Finding the pressure at which Si (P6_3/mmc) reaches a set lattice parameter c

This search looks for the pressure at which the lattice parameter c of Si (P6_3/mmc) equals 6.248 Å within 0.007 Å. Each run is a PBEsol calculation in GPAW. Only the following settings can be used for a run: 0, 2, 4 and 8 GPa.

At 2 GPa, the first calculation yields 6.289 Å. At this point the result was too high. It is known that pressure usually shortens the lattice parameters, so the next run used 8 GPa and gave 6.185 Å. A straight line through the last two runs reaches the target at about 4.4 GPa. The nearest available setting is 4 GPa, which gives 6.252 Å. With that, the target is met and no further runs are needed.